Our question concerns WS2 (R3m): what pressure brings its band gap to 0.753 eV, give or take 0.007 eV? To find out, we run LDA calculations in VASP. Keep in mind that runs are available only at 0, 0.5, 1 and 1.5 GPa, so the answer has to be one of these values.

A first run at 0 GPa gives a value of 0.866 eV. Since the first run already sat at an end of the range and came out too high, the search can only move the other way. 0.5 GPa gives 0.817 eV. The linear estimate based on the last two runs is about 1.15 GPa. Since 1 GPa is the nearest setting we have, we run there and find 0.775 eV. The direction was right, the distance too small. Going on to 1.5 GPa, we get 0.738 eV. At this point the search stops without success: the settings 1 GPa and 1.5 GPa are adjacent, their results bracket the target of 0.753 eV, and both lie outside the tolerance. The nearest result belongs to 1.5 GPa and is 0.738 eV. A straight line through the two points crosses the target near 1.30 GPa.